# Screening crystals that contain zinc by formation energy

Which of 9 crystals that contain zinc has a formation energy of -0.506 eV/atom, within 0.080 eV/atom? We calculate the formation energy one candidate at a time with LDA in Quantum ESPRESSO 7.5. The candidates and their volumes per atom, known from earlier calculations, appear in the table.

```
candidate,structure,volume per atom (Å³)
Zn2GeSe4,I-42m,22.8
Mg4ZnCdO6,P2/m,9.7
ZnCdHgSe3,P3m1,25.5
BaSrZnMoO6,F-43m,12.4
Zn2CdO3,P3m1,12.6
MgZnO2,R3m,11.4
ZnSe,rock salt,17.7
ZnSe,zinc blende,21.5
ZnSnN2,R3m,13.1
```

For crystals that contain zinc, earlier results show that the formation energy mostly rises with the volume per atom, with a larger volume per atom giving a higher formation energy. This steers the search.

The first candidate is Mg4ZnCdO6, and its formation energy comes out at -2.478 eV/atom.

We are below the target and move to a larger volume per atom: ZnSe (zinc blende), at 21.5 Å³, yields -0.659 eV/atom.

The linear estimate through the last two points is a volume per atom of 22.5 Å³. The nearest candidate still open is Zn2GeSe4, with 22.8 Å³. The result is -0.459 eV/atom.

This crystal is the one the search looks for, so it ends here.